The question is at which biaxial strain in the (0001) plane the minimum direct gap of Ge2PbTe3 (P-3m1) reaches 0.566 eV, within 0.006 eV. Calculations with PBE in GPAW 26.7.0 answer it. Calculations are available only at -0.5, 0, +0.5 and +1 %, so the answer must be chosen from these settings.

At +1 %, the starting point, the result is 0.632 eV. A value above the target at the extreme first setting leaves only the settings on one side. Of these, 0 % comes next and yields 0.565 eV. This agrees with the target of 0.566 eV within the tolerance, so the search ends after two runs.